## A search through crystals of space group I4mm that contain oxygen for a given maximum zone-centre phonon frequency without LO shift

There are 11 crystals of space group I4mm that contain oxygen to choose from. We look for one with a maximum zone-centre phonon frequency without LO shift of 962 cm⁻¹, within 20 cm⁻¹. The maximum zone-centre phonon frequency without LO shift is calculated with SevenNet-l3i5 in SevenNet 0.13.0, one candidate at a time.

For each candidate, the mean nearest-neighbour distance is already known from previous calculations. The table collects them.

```
candidate,mean nearest-neighbour distance (Å)
CaZrCuO4,2.06
CrW3O12,1.83
TiWO5,1.88
BaNb2Al2Pb3O12,2.12
NaLaTiO4,2.07
BaSrIrO4,2.20
Sr3ScNbO7,2.14
InBiSO2,2.40
RbLaTiO4,2.20
CaCuPbO4,2.07
KLaTiO4,2.13
```

Earlier results for crystals of space group I4mm that contain oxygen show a trend. Those with a larger mean nearest-neighbour distance mostly have a lower maximum zone-centre phonon frequency without LO shift. We use this to choose the next candidate. BaSrIrO4 is calculated first. Its maximum zone-centre phonon frequency without LO shift is 583 cm⁻¹. The last result is too low. We therefore try TiWO5, whose mean nearest-neighbour distance of 1.88 Å is smaller. This gives 958 cm⁻¹. The tolerance is met. We have found the crystal we were looking for.